## Matching the minimum direct gap of WMoS4 (single layer) to a target through the strain along the line at right angles to a shortest lattice vector under uniaxial stress

Question: which strain along the line at right angles to a shortest lattice vector under uniaxial stress gives WMoS4 (single layer) a minimum direct gap of 1.84 eV, to within 0.01 eV? Runs with the unnamed plane-wave code at the r2SCAN level settle it. The possible settings are -1.5, -0.75, 0, +0.75 and +1.5 %, and no others.

At 0 %, the starting value is 1.82 eV. The value is too low. With only one point, the direction is unclear, so we try -1.5 %, which gives 1.87 eV. From a straight line through the last two runs, the estimate is -0.60 %. The run at -0.75 %, nearest to it, gives 1.84 eV. The target, 1.84 eV, is met within tolerance, and the search ends.